At which pressure the band gap of LiHfTiBiO6 (F-43m) reaches 1.47 eV, within 0.01 eV, is determined below by a series of PBEsol calculations in VASP 6.6.1. The available runs are restricted to the settings 0, 3, 6, 9 and 12 GPa.

Starting at 0 GPa, the calculation returns 1.29 eV. Because the initial run was made at the extreme setting and its value was too low, the search could continue in one direction only. At 6 GPa the value is 1.39 eV.

A straight line through the last two runs reaches the target at about 10.8 GPa. The nearest available setting is 12 GPa, which gives 1.47 eV. The value is within the tolerance of the target, so the search stops here, after three runs in total.